Finding the share of As replaced by P that gives Ga7Sb3As4 (R3) a target transverse speed of sound

Which share of As replaced by P brings the transverse speed of sound of Ga7Sb3As4 (R3) to 2.890 km/s, within 0.020 km/s? The answer is sought with PBE in the unnamed code. Calculations are available only at the following settings: 0, 25, 50, 75 and 100 %.

At 75 %, the result is 2.808 km/s.

The result falls short of the target. A second run at 25 %, needed to find the direction, yields 2.594 km/s.

Drawing a straight line through the last two results puts the target near 94 %. At the nearest setting, 100 %, the result is 2.894 km/s.

With this value inside the tolerance, no further runs are needed.